Here's a search for the share of Hf replaced by Zr at which HfInN2 (P4/nmm) has a mean nearest-neighbour distance of 2.274 Å (tolerance 0.001 Å). All runs are r2SCAN, done in the unnamed code. Only 0, 25, 50, 75 and 100 % are available as settings for the runs, so intermediate values can't be checked directly.

The first setting tried is 75 %, which gives 2.284 Å. That's too high, and from one run there's no telling which way to go, so the second run is at 25 %. It gives 2.274 Å. Good enough, as it's inside the tolerance, and the search ends there.